At which biaxial strain in the (0001) plane does the in-plane stress of GaFe3O6 (R3) come to −1.6 GPa, within 0.4 GPa? The search answers this with PBE calculations in VASP. Calculations are available only at -1, -0.5, +0.5 and +1 %.

The search starts at +1 %. The result is 3.4 GPa. A result that is too high calls for a change of setting. The change is chosen because more stretching needs more tensile stress. +0.5 % is taken next. It yields 1.7 GPa. The straight line through the last two points gives −0.47 %. The nearest possible setting is −0.5 %. There the value is −1.8 GPa. The result matches the target of −1.6 GPa within the tolerance. No further run is needed.